Progress on finding the share of Se replaced by S that gives PbSe (rock salt) the wanted density

At what share of Se replaced by S does the density of PbSe (rock salt) come to 8.4 g/cm³, within 0.1 g/cm³? To answer this, we ran calculations with PBEsol in Quantum ESPRESSO at a sequence of settings. The set of settings we were able to run comprises 0, 25, 50, 75 and 100 % and nothing else.

A first run at 75 % yielded 7.9 g/cm³. The result lay too low. To learn which way to move, we ran a second calculation at 50 %, giving 8.1 g/cm³. Since the previous step moved the right way without reaching the target, the next run was placed further on, at 25 %, giving 8.2 g/cm³. The last step went in the right direction but not far enough, so we continued further to 0 %, which gave 8.4 g/cm³. The result matches the target of 8.4 g/cm³ within the tolerance, and with four runs made the search was finished.

All of the runs described above appear in the next table, listed in the sequence in which they were made.

```
share replaced (%)  density (g/cm³)
75                              7.9
50                              8.1
25                              8.2
0                               8.4
```